### Finding the biaxial strain in the (001) plane at which BeFeNi2 (P4/mmm) reaches a chosen density

For BeFeNi2 (P4/mmm), we look for the biaxial strain in the (001) plane at which the density comes to 7.46 g/cm³, allowing a deviation of 0.01 g/cm³. Each run uses PBE in VASP 6.6.1. Calculations are available only at the following settings: 0, +0.75, +1.5 and +2.25 %.

At 0 %, the first result is 7.51 g/cm³.
Recall that stretching a crystal usually lowers its density. The value so far being too high, the next run takes +1.5 %, and the result is 7.41 g/cm³.
Drawing a straight line through the last two points gives an estimate of about +0.75 %. We run the nearest setting, +0.75 %, and get 7.46 g/cm³.
This is within the tolerance, so the search ends.